Strain along [100] under uniaxial stress as a means of setting the uniaxial stress of Sn2SeS (P4/mmm)

The aim here is to find the strain along [100] under uniaxial stress for which Sn2SeS (P4/mmm) has a uniaxial stress of 0.666 GPa, within 0.060 GPa, using r2SCAN calculations in the unnamed code. Runs are limited to -1.6, -0.8, +0.8 and +1.6 %, and no intermediate settings are available.

A first calculation is made at +0.8 % and gives 0.480 GPa. So far the value is too low. It is known that more stretching needs more tensile stress. The search therefore moves to +1.6 %, which gives 0.790 GPa. The target of 0.666 GPa falls between the results obtained for +0.8 % and +1.6 %, two adjacent settings, and both miss it by more than the tolerance. The search therefore ends with +1.6 % as the closest setting, at 0.790 GPa. A straight line through the two results reaches the target near +1.28 %.